Setting biaxial strain in its plane to reach a chosen band gap in ZrS2 (single layer)

The aim is to find the biaxial strain in its plane at which ZrS2 (single layer) attains a band gap of 1.16 eV (tolerance 0.02 eV). Calculations with PBEsol in Quantum ESPRESSO 7.5 are used to answer this. Only the settings -1, 0, +1 and +2 % are accessible to the calculations.

The run at 0 % returns 1.03 eV. Being too low, the result calls for a second run to establish the direction. At -1 %, the value is 0.90 eV.

A straight line through the last two runs reaches the target at about +1.0 %. The nearest available setting, +1 %, gives 1.15 eV. This meets the target within the tolerance. The search concludes after three runs.

Table of all runs, listed in the order of execution:

```
strain (%),band gap (eV)
0,1.03
-1,0.90
1,1.15
```